### Finding the biaxial strain in the (0001) plane that gives ZnS (P6_3mc) the wanted band gap

What we want is the biaxial strain in the (0001) plane at which ZnS (P6_3mc) has a band gap of 1.97 eV, give or take 0.02 eV. To find it, we run vdW-DF-cx calculations in SIESTA 5.4.2. One thing to keep in mind is that the structures were relaxed beforehand with a different method, r2SCAN. The runs available to us cover 0, +1, +2 and +3 %, and nothing in between.

Starting with 0 %, the result is 2.36 eV. Look at where we started: an end of the range, and the value was already too high. Only one direction is left, so we go to +1 %, which gives 2.23 eV. A straight line through the last two runs hits the target at about +3.0 %. The nearest available setting is +3 %, and there we get 1.98 eV. Here the result is inside the tolerance, and the search is done after three runs.

Now lining up the runs in the order they were made gives the following table.

```
strain (%)  band gap (eV)
0                    2.36
1                    2.23
3                    1.98
```